# Adjusting biaxial strain in the (100) plane to set the mean nearest-neighbour distance of La3Ti2AlO9 (P4/mmm)

Calculations with PET-MAD-S 1.6 in UPET 0.3.1 were used to find the biaxial strain in the (100) plane at which the mean nearest-neighbour distance of La3Ti2AlO9 (P4/mmm) came to 2.080 Å, to within 0.001 Å. Runs were available for -1, 0, +1 and +2 %, and only for these.

The first run, at +1 %, gave 2.085 Å.

The result up to this point was too high, and stretching a crystal usually moves its atoms apart. The search accordingly moved to 0 %, where the value was 2.080 Å. Since this met the target within the tolerance, the search was complete after two runs.